The task is to find, among 14 cadmium-doped crystals that contain aluminium, a crystal with a change in volume per atom of 2.0 %, within 0.2 %. Candidates are calculated one after another with PBEsol in VASP. Earlier calculations give the distance to the site's neighbours for each candidate, as shown below.

```
candidate    crystal structure                      defect  mean distance to neighbours (Å)
Al2Ga2SbAs3               Fmm2  Cd-doped, cell of 32 atoms                             2.62
Al2AsPO8                   I-4  Cd-doped, cell of 24 atoms                             2.13
AlGaAg2Se4                 I-4  Cd-doped, cell of 32 atoms                             2.61
GaAl3N4                     Cm  Cd-doped, cell of 32 atoms                             2.17
MnAl                 CsCl type  Cd-doped, cell of 32 atoms                             2.60
Sc2AlN3                  P-3m1  Cd-doped, cell of 24 atoms                             2.27
Al4CuPt                   R-3m  Cd-doped, cell of 24 atoms                             2.63
LaYAl2O6                   R32  Cd-doped, cell of 40 atoms                             2.15
Li2AlGaO4                 C2/m  Cd-doped, cell of 32 atoms                             2.17
Al2Ga4P3N3                P3m1  Cd-doped, cell of 36 atoms                             2.21
Al2In3As4P                 R3m  Cd-doped, cell of 30 atoms                             2.62
AlGaIn2O6                P-6m2  Cd-doped, cell of 30 atoms                             2.27
ScAl2GaN4                   Pm  Cd-doped, cell of 32 atoms                             2.22
Al2NiAgRu                 I4mm  Cd-doped, cell of 25 atoms                             2.86
```

For cadmium-doped crystals that contain aluminium, earlier results indicate that a larger distance to the site's neighbours mostly goes with a smaller change in volume per atom, and the choice of candidates is guided by this.

For Cd-doped Al2In3As4P, taken first, the result is 1.0 %. This is too low, so a crystal with a smaller distance to the site's neighbours is chosen next: Cd-doped MnAl, with a distance to the site's neighbours of 2.60 Å. It gives 1.9 %. Since this is within the tolerance, this crystal is the one that was looked for.